Sought here is a crystal among 16 crystals of three elements with a mean nearest-neighbour distance of 2.13 Å, within 0.03 Å. Values come from CHGNet 0.3.0+D3(BJ) in the chgnet package, one candidate at a time. The table below lists the mean atomic mass of each candidate, which is already known.

| candidate | structure | mean atomic mass (u) |
|---|---|---|
| MgZnCl4 | C2/m | 38.6 |
| HfSnS4 | P-3m1 | 70.9 |
| HfSn3S8 | P-3m1 | 65.9 |
| ZnSiN2 | R3m | 30.4 |
| K6Si2O7 | P2_1/c | 26.9 |
| MgIn2Se4 | R-3m | 81.4 |
| YAuO2 | P6_3/mmc | 79.5 |
| Cd4Te3S | P-43m | 108.1 |
| ZnWO4 | C2/c | 52.2 |
| YPdBi | half-Heusler | 134.8 |
| Y2GaN3 | P3m1 | 48.3 |
| Cd2TeS | P-4m2 | 96.1 |
| ZrHfO4 | P2_1/m | 55.6 |
| Zn2SeS | P3m1 | 60.4 |
| GaAlSb2 | R3m | 85.1 |
| GeSnO4 | P-42_1m | 42.6 |

The choice is guided by earlier results for crystals of three elements: where the mean atomic mass is higher, the mean nearest-neighbour distance is mostly larger too.

For HfSn3S8, the first candidate, the mean nearest-neighbour distance is 2.56 Å.

With the value too high, K6Si2O7 is tried next for its lower mean atomic mass of 26.9 u. Result: 2.06 Å.

Linear estimate: a mean atomic mass near 32.4 u. The closest remaining candidate is ZnSiN2 at 30.4 u, which yields 1.79 Å.

The result for ZnSiN2 moved away from the target, against the rule of thumb, so mean atomic mass is not all that counts. The search goes on. Since the result falls short of the target, Zn2SeS follows, with a higher mean atomic mass of 60.4 u, and yields 2.37 Å.

Drawing a straight line through the last two points suggests a mean atomic mass of roughly 48.0 u, so Y2GaN3 (48.3 u) is next. It gives 2.11 Å.

This is the crystal that was looked for. It meets 2.13 Å, and the search needed five runs.